Finding the strain along [100] under uniaxial stress at which Ti4Nb4Si5Ge3 (Pm) reaches a target uniaxial stress

The task is to find the strain along [100] under uniaxial stress at which Ti4Nb4Si5Ge3 (Pm) has a uniaxial stress of -1.0 GPa, to within 0.1 GPa. Each run uses PET-OMat-S in UPET. Runs can only be done at -1.5, -0.75, +0.75 and +1.5 %. Nothing in between is available.

A first run at +1.5 % gives a value of 1.5 GPa. So far the result is too high. It is known that more stretching needs more tensile stress. This points to +0.75 % as the next setting, and it gives 0.8 GPa.

From a linear estimate through the last two points, the target lies near -1.18 %. The closest available setting, -1.5 %, yields -1.0 GPa. This lies within the tolerance, and the search ends.